Among 12 crystals of space group R3m, we look for one with an elastic constant C12 of 64.02 GPa within 2.00 GPa. PET-OMAD-S calculations in UPET handle one candidate after the other.

The following table lists the mean nearest-neighbour distance for each candidate, taken from earlier calculations.

<table>
<tr><th>candidate</th><th>mean nearest-neighbour distance (Å)</th></tr>
<tr><td>GaInN2</td><td>1.9948</td></tr>
<tr><td>Ga4InSb3As2</td><td>2.5691</td></tr>
<tr><td>Ga2CS</td><td>2.0641</td></tr>
<tr><td>ZrZnSb2</td><td>2.6822</td></tr>
<tr><td>AlGa4P4N</td><td>2.2229</td></tr>
<tr><td>Mg4TeSeS2</td><td>2.5133</td></tr>
<tr><td>Al2CS</td><td>2.0352</td></tr>
<tr><td>GaIn4SbAs4</td><td>2.6023</td></tr>
<tr><td>Ga5Sb4P</td><td>2.5518</td></tr>
<tr><td>PdPtTe2</td><td>2.6220</td></tr>
<tr><td>LiAsSe2</td><td>2.7129</td></tr>
<tr><td>Si3Ge</td><td>2.3619</td></tr>
</table>

Earlier results for crystals of space group R3m show that those with a larger mean nearest-neighbour distance mostly have a lower elastic constant C12. This guides the choice among the candidates.

We start with Ga4InSb3As2, whose elastic constant C12 comes out as 32.70 GPa. To raise the value, the next candidate is AlGa4P4N, with a smaller mean nearest-neighbour distance of 2.2229 Å. It gives 63.09 GPa. This crystal reaches the target of 64.02 GPa within the tolerance, and the search stops.